I want the biaxial strain in the (10-10) plane at which SiO2 (P3_221) has a minimum direct gap of 5.851 eV, to within 0.010 eV. The runs are AM05 calculations in Quantum ESPRESSO. The geometries come from an earlier relaxation with PBE. The settings available to me are -1.2, 0, +1.2 and +2.4 %, and no others.

I start at 0 %, which gives 5.877 eV. Too high. With a single run I cannot tell the direction, so I make a second run at +2.4 %, which gives 5.752 eV.

The target is bracketed by 0 % and +2.4 %. Next run at +1.2 %: 5.824 eV. Search finished with no setting inside the tolerance. 0 % and +1.2 % sit next to each other and their results enclose 5.851 eV. The better of the two is 0 %, giving 5.877 eV. A straight line through both results crosses 5.851 eV at about +0.6 %.